Target for this search: a density of states near the Fermi level of 0.391 states/eV per atom, within 0.020 states/eV per atom, among 13 films that contain cobalt. The candidates are calculated one by one with r2SCAN in VASP 6.6.1. The table below lists the mean nearest-neighbour distance of the candidates, taken from previous calculations.

| candidate | crystal structure | film | mean nearest-neighbour distance (Å) |
|---|---|---|---|
| Al4CoIr2(0001) | R-3m | 6.6 Å | 2.4703 |
| CoP(100) | Pnma | 5.0 Å | 2.1631 |
| TiAlCoCu(110) | Pmm2 | 4.4 Å | 2.3774 |
| CoNiGe2(010) | Pmc2_1 | 5.9 Å | 2.2808 |
| Al3CoNiCu(010) | Amm2 | 4.1 Å | 2.4547 |
| CoSi2(111) | fluorite | 15.3 Å | 2.2881 |
| Co2MoB4(001) | Immm | 18.5 Å | 1.9256 |
| Co2NiSi6(11-20) | P-3m1 | 3.8 Å | 2.2701 |
| CoNiSi3Ge(11-20) | R3m | 3.8 Å | 2.2900 |
| LiCoAs(001) | P4/nmm | 12.1 Å | 2.4396 |
| CoNi3Si4(110) | Pmc2_1 | 8.5 Å | 2.2297 |
| HfCoNiSi2(100) | P4/nmm | 7.4 Å | 2.3102 |
| TiTaAl3Co(010) | Amm2 | 5.5 Å | 2.5985 |

Among films that contain cobalt, a larger mean nearest-neighbour distance has in earlier results mostly gone with a higher density of states near the Fermi level, and the selection is made accordingly.

The search began with CoSi2(111). Its density of states near the Fermi level came out as 0.448 states/eV per atom. The value lies above the target. The next calculation was for CoNi3Si4(110), which has a smaller mean nearest-neighbour distance (2.2297 Å), and the result was 0.399 states/eV per atom. The result matches the target of 0.391 states/eV per atom, so this is the crystal that was looked for. The search took two runs.